This section describes a search among 12 crystals that contain titanium for a maximum zone-centre phonon frequency without LO shift of 308.9 cm⁻¹ (tolerance 20.0 cm⁻¹). Candidates were calculated sequentially with PET-OMat-S in UPET 0.3.1. The table below gives the mean nearest-neighbour distance of each candidate, taken from earlier calculations.

```
candidate   structure  mean nearest-neighbour distance (Å)
NaTiO2           R-3m                               2.1578
TiNbMn2O6          R3                               2.0007
TiVGe2           Cmmm                               2.5712
Li2TiZnO4       P-6m2                               1.9345
Zr2TiMoSi8         P2                               2.5589
TiRu2Mo        P4/mmm                               2.6462
TiTaNb2N4      P4/mmm                               2.1688
TiNbAl3Ni3        R3m                               2.5025
Ti2NbMoC4         R3m                               2.1860
Ti2VCN2        I4/mmm                               2.0891
HfTi2NbO8        P422                               1.9383
TiNbH4           R-3m                               1.9284
```

Previous results for crystals that contain titanium show a general tendency for the maximum zone-centre phonon frequency without LO shift to be lower when the mean nearest-neighbour distance is larger, and candidates were chosen with this in mind.

Starting with TiRu2Mo, the calculated maximum zone-centre phonon frequency without LO shift is 281.7 cm⁻¹.

This is too low, so a crystal with a smaller mean nearest-neighbour distance was chosen next: TiVGe2, with a mean nearest-neighbour distance of 2.5712 Å. It gives 300.7 cm⁻¹.

This crystal is therefore the one sought, and the search ends here.